**Adjustment of biaxial strain in the (110) plane to reach the required volume per atom of CsCaCl3 (cubic perovskite)**

The objective was a volume per atom of 31.401 Å³ (tolerance 0.100 Å³) for CsCaCl3 (cubic perovskite), adjusted through the biaxial strain in the (110) plane. Runs were done in the unnamed code with PBE. No runs could be made outside the settings -3, -1.5, 0, +1.5 and +3 %.

A first calculation at 0 % returned 32.642 Å³. Because stretching a crystal usually gives it more volume, and because the value so far was too high, the search continued with -1.5 %. This run gave 32.038 Å³.

A straight line through the last two runs reached the target at about -3.1 %. The nearest available setting was -3 %, which gave 31.440 Å³. This satisfied the target value, 31.401 Å³, within the tolerance. The search was stopped after three runs.